For NbN (WC type), we seek the biaxial strain in the (0001) plane that brings the volume per atom to 11.219 Å³, allowing a deviation of 0.030 Å³. The values come from SIESTA 5.4.2 calculations with optB88-vdW. Calculations are available at -1, 0, +1 and +2 % and at no other settings.

The first run, at 0 %, gives 11.028 Å³. The value so far is too low. Since stretching a crystal usually gives it more volume, the next setting is +2 %, which gives 11.396 Å³. Fitting a straight line to the last two runs gives an estimate of about +1.0 % for the target. With +1 % as the nearest available setting, the result is 11.211 Å³. Since this falls within the tolerance, the search is complete.